### A search over biaxial strain in the (001) plane for a chosen mean nearest-neighbour distance of Cu2ZnSnS4 (I-4)

This search concerned the biaxial strain in the (001) plane needed for Cu2ZnSnS4 (I-4) to reach a mean nearest-neighbour distance of 2.2928 Å, within 0.0007 Å. The mean nearest-neighbour distance was calculated with PBEsol, using GPAW 26.7.0. Runs were possible at -2.4, -1.6, -0.8 and 0 % and at no intermediate or further settings.

At 0 %, the first run gave 2.3062 Å. Because stretching a crystal usually moves its atoms apart, and the value obtained so far was too high, the appropriate next setting was -0.8 %. It gave 2.3017 Å.

A linear estimate from the last two runs put the target at about -2.38 %, so the next run was made at the nearest available setting, -2.4 %. It gave 2.2931 Å. This was within the tolerance, and the search ended there.